This search fixes the biaxial strain in the (001) plane for which W3Mo5N8 (Cm) reaches an in-plane stress of 10.809 GPa, give or take 1.000 GPa. Calculations: r2SCAN, VASP 6.6.1. The setup allows runs at -2, -1, +1 and +2 % and at no other settings.

At -1 % the calculation returns -6.125 GPa.

We know that more stretching needs more tensile stress. With the value too low, the next setting is +1 %, and it returns 5.603 GPa.

Drawing a straight line through the last two points puts the target near +1.9 %. At +2 %, the nearest option, we obtain 10.652 GPa.

This meets the target of 10.809 GPa, so no further runs are needed.